We seek the pressure at which SrHfO3 (cubic perovskite) has a band gap of 3.821 eV, to within 0.005 eV, and we use PBE in GPAW 26.7.0 to find it. We can run the calculation only at 0, 3, 6 and 9 GPa.

The search opens with a run at 0 GPa. It yields 3.730 eV. An extreme setting starts the search, and its result falls short of the target. This leaves candidates on one side only. Among them, 3 GPa comes next and gives 3.764 eV. The last two runs, joined by a straight line, point to roughly 8.0 GPa. We choose 9 GPa, the nearest available setting, and find 3.824 eV. The value falls within the tolerance, which concludes the search.

For reference, the next table gathers all of these runs in the sequence in which they were performed.

\begin{tabular}{lr}
\hline
pressure (GPa) & band gap (eV) \\
\hline
0 & 3.730 \\
3 & 3.764 \\
9 & 3.824 \\
\hline
\end{tabular}